# Minimum direct gap search among crystals of space group P3m1

Goal: a minimum direct gap of 1.042 eV, within 0.060 eV, among 13 crystals of space group P3m1. Method PBE, program FLEUR MaX-R8.1, one crystal per run. Crystal structures were relaxed with PBEsol before these calculations. Table of candidates with mean atomic mass, known in advance:

| candidate | mean atomic mass (u) |
|---|---|
| Al2InAs3 | 65.59 |
| Cd2PI | 95.67 |
| Mg2ZnCdO4 | 36.30 |
| ScAl3N4 | 22.74 |
| Pb3TeSeS | 143.37 |
| CuSbS2 | 62.36 |
| Al3InN4 | 31.47 |
| NaBiTeSe | 109.64 |
| GaIn2P3 | 65.38 |
| Al2GaAs3 | 58.08 |
| CuAgBr2 | 82.81 |
| Al2InN3 | 35.13 |
| Al2InP3 | 43.62 |

Among crystals of space group P3m1, those with a higher mean atomic mass have mostly had a smaller minimum direct gap in earlier results, so the search uses mean atomic mass as a guide.

Start with Al3InN4: 1.456 eV. Too high, so the search moves to a higher mean atomic mass. Al2InP3, with 43.62 u, gives 1.933 eV. Against the heuristic: Al2InP3 is further from the target. Mean atomic mass is not all that counts. Continuing. To bring the result down, we look for a crystal with a higher mean atomic mass. CuAgBr2, at 82.81 u, gives 0.447 eV. Linear estimate puts the mean atomic mass at about 67.12 u, so Al2InAs3 (65.59 u) is next. It gives 0.872 eV. Linear estimate: mean atomic mass about 58.70 u. Closest remaining candidate Al2GaAs3 (58.08 u): 1.083 eV. That meets the target of 1.042 eV, so this crystal is the one looked for. Stopped after five runs.